We search for the strain along the line at right angles to a shortest lattice vector under uniaxial stress that brings the mean nearest-neighbour distance of Ga2InTeSe2 (single layer) to 2.5278 Å ± 0.0005 Å, using PBEsol in VASP. No settings other than 0, +1, +2 and +3 % can be run.

A first calculation at +2 % returns 2.5352 Å.

The value so far is too high. Since stretching a crystal usually moves its atoms apart, the next run uses 0 %, which gives 2.5281 Å. This is within the tolerance, so the search ends after two runs.